Among 8 crystals that contain germanium, we search for one with a maximum zone-centre phonon frequency without LO shift of 915.2 cm⁻¹ within 30.0 cm⁻¹. Candidates are computed one by one using PET-OMAD-S in UPET 0.3.1. From earlier calculations, the mean nearest-neighbour distance of every candidate is already known and is given in the following table.

| candidate | mean nearest-neighbour distance (Å) |
|---|---|
| WMoSi2Ge2 (P4mm) | 2.621 |
| Si5Ge4SnC2 (Pm) | 2.158 |
| Nb2MoSi4Ge2 (Cm) | 2.649 |
| Mo3Ge (Pm-3n) | 2.525 |
| Li2AuGe (F-43m) | 2.659 |
| Si2GeC (P-4m2) | 2.064 |
| GePb4C5 (R3m) | 2.036 |
| BaHfInGe2 (Cmmm) | 2.806 |

The choice of candidates relies on a trend from earlier results for crystals that contain germanium: a larger mean nearest-neighbour distance mostly goes with a lower maximum zone-centre phonon frequency without LO shift.

For WMoSi2Ge2, the first candidate, the calculated maximum zone-centre phonon frequency without LO shift is 366.7 cm⁻¹.

Since the value is too low, Si2GeC is tried next, having a smaller mean nearest-neighbour distance of 2.064 Å. It yields 638.6 cm⁻¹.

Next is GePb4C5, whose mean nearest-neighbour distance of 2.036 Å is smaller. Its result is 1428.1 cm⁻¹.

The search concluded without a match. Based on the results obtained and the rule guiding the selection, the desired crystal should have a mean nearest-neighbour distance between 2.036 Å and 2.064 Å, yet none of the remaining untried candidates falls within this range. The closest computed value, 638.6 cm⁻¹, was found for Si2GeC.